Aim: to find which of 8 crystals that contain hafnium has a formation energy of -0.46 eV/atom, within 0.07 eV/atom. The formation energy is calculated with LDA in Quantum ESPRESSO, one candidate at a time.

For each candidate, the mean nearest-neighbour distance is already available from previous calculations, as follows.

```
candidate,mean nearest-neighbour distance (Å)
HfSi4GeN8 (R3m),1.850
BaSrHf2O6 (Fm-3m),2.207
Hf3CN2 (P-3m1),2.238
Hf4C3N (Pm-3m),2.275
SrHfS3 (P3m1),2.588
Sr2ZrHfS5O (Cm),2.410
ZrHfNb2W2 (Pmma),2.820
HfSi (Cmmm),2.699
```

Earlier work on crystals that contain hafnium shows that a larger mean nearest-neighbour distance is mostly found together with a higher formation energy, and this is used to direct the search.

The first candidate is BaSrHf2O6, and its formation energy comes out at -3.78 eV/atom. This is too low, so a crystal with a larger mean nearest-neighbour distance is taken next: ZrHfNb2W2, with 2.820 Å. It gives -0.05 eV/atom. A straight line through the last two results puts the target at a mean nearest-neighbour distance of about 2.753 Å. Of the remaining candidates, HfSi (2.699 Å) comes nearest, and it gives -0.54 eV/atom. No crystal was found to meet the target of -0.46 eV/atom. According to the rule governing the search and the values obtained so far, the required mean nearest-neighbour distance lies between 2.699 Å and 2.820 Å, and none of the untried candidates lies within that span. Closest recorded value: -0.54 eV/atom, for HfSi.